Search over biaxial strain in the (001) plane for a prescribed volume per atom of MgTi2O5 (Cmcm)

At which biaxial strain in the (001) plane does the volume per atom of MgTi2O5 (Cmcm) come to 11.83 Å³ within 0.03 Å³? This was determined from a series of SevenNet-l3i5 calculations performed with SevenNet 0.13.0. Runs are available at -2, -1, 0, +1 and +2 % and at no other settings.

Starting at 0 %, we obtain 11.69 Å³.

The value obtained so far is too low. Since stretching a crystal usually gives it more volume, the next run was made at +1 %, which gives 11.83 Å³. With the target of 11.83 Å³ now matched within the tolerance, the search ends after two runs.